Which of 15 crystals that contain caesium has a volume per atom of 32.113 Å³ within 0.900 Å³? Candidates are calculated one after the other with PBE+D3 in SIESTA. Candidates and their known mean atomic masses:

| candidate | structure | mean atomic mass (u) |
|---|---|---|
| CsRbGa2S4 | C2 | 61 |
| CsCdCl3 | cubic perovskite | 70 |
| Cs2GeF6 | Fm-3m | 50 |
| CsRb6Na5O12 | Pmm2 | 40 |
| Cs2SnPbBr5Cl | Amm2 | 103 |
| CsLiZnF4 | P4/mmm | 40 |
| CsRbO2 | Pmmn | 63 |
| Cs2CdSnBr5Cl | Amm2 | 93 |
| Cs5Rb6NaO12 | Pmm2 | 58 |
| Cs2BaSnBr5Cl | Amm2 | 96 |
| Cs3RbGa4S8 | C2 | 64 |
| Cs2LiBiBr6 | Fm-3m | 96 |
| CsAgF2 | P4/mmm | 70 |
| CsGaS2 | C2/c | 67 |
| Cs2AgSbI6 | P4/mmm | 126 |

Earlier results for crystals that contain caesium show that those with a higher mean atomic mass mostly have a larger volume per atom. This guides the choice of candidates. For CsRbGa2S4, the first candidate, the calculated volume per atom is 30.804 Å³. Too low. Moving to a higher mean atomic mass, the next run is Cs3RbGa4S8 (mean atomic mass 64 u), with a result of 31.436 Å³. With this result the target of 32.113 Å³ is met. This is the crystal sought.